This search looks for the shear strain between [001] and [010] that brings the mean nearest-neighbour distance of TiSi (Pnma) to 2.4232 Å, with a tolerance of 0.0020 Å, using PBEsol calculations run in the unnamed code. Only the settings 0, +2.25, +4.5 and +6.75 % were available for the runs.

A first calculation at +4.5 % gives a value of 2.4400 Å. The first value is too high. A run at 0 % is needed to establish the direction, and it gives 2.4676 Å. From a straight line through the latest two values, the target falls at roughly +7.2 %. Running the nearest setting, +6.75 %, gives 2.4241 Å. The search is therefore complete after three runs.

The runs are gathered below in the order they were performed.

| strain (%) | mean nearest-neighbour distance (Å) |
|---|---|
| 4.5 | 2.4400 |
| 0 | 2.4676 |
| 6.75 | 2.4241 |